# Which of the crystals that contain oxygen has the wanted elastic constant C13

Among 11 crystals that contain oxygen, we look for one with an elastic constant C13 of 120.3 GPa ± 4.0 GPa. Candidates are calculated one by one with PBEsol in Quantum ESPRESSO 7.5. Table: formation energy for each candidate, from earlier calculations.

\begin{tabular}{lrr}
\hline
candidate & structure & formation energy (eV/atom) \\
\hline
CuScO2 & R-3m & -2.43 \\
NaNO3 & R-3c & -1.06 \\
ZrTiO4 & I4\_1/amd & -3.25 \\
Cs2HgO2 & I4/mmm & -1.11 \\
GeO2 & P3\_121 & -1.68 \\
LaAlPbO4 & I4mm & -2.66 \\
LiClO4 & P4\_2/nmc & -0.63 \\
Mg2ZnCdO4 & P4/mmm & -1.89 \\
LaYO3 & P-6m2 & -3.33 \\
SiGeO4 & I-4 & -2.27 \\
LiInO2 & P4\_12\_12 & -1.72 \\
\hline
\end{tabular}

The choice uses a trend from earlier results for crystals that contain oxygen: where the formation energy is higher, the elastic constant C13 is mostly lower.

First candidate: NaNO3, with 18.7 GPa.

The result is below the target. A lower formation energy is needed, so LaAlPbO4 (-2.66 eV/atom) comes next and gives 120.2 GPa.

The search is over: this is the crystal sought. Total: two runs.